The question is which strain along [0001] under uniaxial stress brings the Fermi velocity of WMo2 (CdI2 type) to 7.48 ×10⁵ m/s within 0.01 ×10⁵ m/s. It is answered by runs with PBEsol in GPAW. Results can be obtained at -1.5, 0, +1.5 and +3 % only.

The search starts at 0 %. The result is 7.57 ×10⁵ m/s. The value is too high. A single run gives no direction, so the next try is at −1.5 %. The result is 7.66 ×10⁵ m/s. Joined by a straight line, the last two runs reach the target at about +1.5 %. So the next run is at +1.5 %, the nearest setting available. It gives 7.48 ×10⁵ m/s. This matches the target of 7.48 ×10⁵ m/s within the tolerance. The search stops here.

The following table gives all runs in sequence.

```
strain (%)  mean Fermi velocity (×10⁵ m/s)
0                                     7.57
−1.5                                  7.66
1.5                                   7.48
```